Target: a lattice parameter b of 3.3883 Å for YGa2N3 (Cm), to within 0.0030 Å. Variable: pressure. Calculations: PBE, SIESTA. Calculations are available only at 0, 2.5, 5 and 7.5 GPa.

The search begins at 5 GPa with a result of 3.4064 Å.

It is known that pressure usually shortens the lattice parameters. As the value so far is too high, the search continued with 7.5 GPa. The result was 3.3886 Å.

This satisfies the tolerance for the target value 3.3883 Å, and the search ends after two runs.